### Locating the biaxial strain in the (11-20) plane at which AlInAsP (R3m) reaches a set mean nearest-neighbour distance

Target: a mean nearest-neighbour distance of 2.471 Å for AlInAsP (R3m), give or take 0.002 Å. The setting to find is the biaxial strain in the (11-20) plane. Calculations are done with PBE in VASP. The available settings are -0.8, 0, +0.8 and +1.6 %. There are no runs at any other setting.

We start at 0 %. That gives 2.453 Å. The value so far is too low. Since stretching a crystal usually moves its atoms apart, the next setting to try is +0.8 %, on the side that this points to. It gives 2.461 Å. A straight line through the last two runs reaches the target at about +1.80 %. The nearest available setting is +1.6 %, which gives 2.470 Å. Inside the tolerance. The search finishes after three runs.

The table below repeats each run from the text above, in chronological order.

```
strain (%)  mean nearest-neighbour distance (Å)
0                                         2.453
0.8                                       2.461
1.6                                       2.470
```